# Matching a wanted maximum zone-centre phonon frequency without LO shift within a set of crystals that contain molybdenum

The aim is to find, among 15 crystals that contain molybdenum, a crystal whose maximum zone-centre phonon frequency without LO shift is 756.5 cm⁻¹ to within 20.0 cm⁻¹. Candidates are calculated one after another using PBEsol in the unnamed plane-wave code.

The volume per atom of each candidate is known from earlier calculations and is listed below.

| candidate | structure | volume per atom (Å³) |
|---|---|---|
| TiAl4Mo | C2/m | 15.18 |
| TiMo6 | C2/m | 15.31 |
| Ta2WMoN4 | Pmm2 | 10.30 |
| CuIrMo2 | Pmm2 | 13.99 |
| VMoSi4 | C2/m | 12.90 |
| AlMo2B2 | Cmmm | 10.94 |
| AlRh2Mo | P4/mmm | 13.70 |
| Ti8Mo4CN3 | P-3m1 | 12.85 |
| Ta3MoC4 | Pmmm | 10.76 |
| HfMo3N4 | I4/mmm | 10.26 |
| RhMo3 | P-6m2 | 14.95 |
| W2MoN3 | P-6m2 | 10.03 |
| TaMo3N4 | P-3m1 | 10.00 |
| TiAlMoC | P6_3mc | 13.18 |
| WMoB | P3m1 | 12.68 |

In earlier results for crystals that contain molybdenum, the volume per atom and the maximum zone-centre phonon frequency without LO shift mostly move in opposite directions, so that a larger volume per atom tends to accompany a lower maximum zone-centre phonon frequency without LO shift. This informs the choice of candidate. The first result, for WMoB, is 698.8 cm⁻¹. The value lies below the target. Moving to a smaller volume per atom, the next choice is AlMo2B2 (volume per atom: 10.94 Å³), with the result 769.1 cm⁻¹. This crystal therefore meets the requirement, and the search concludes after two runs.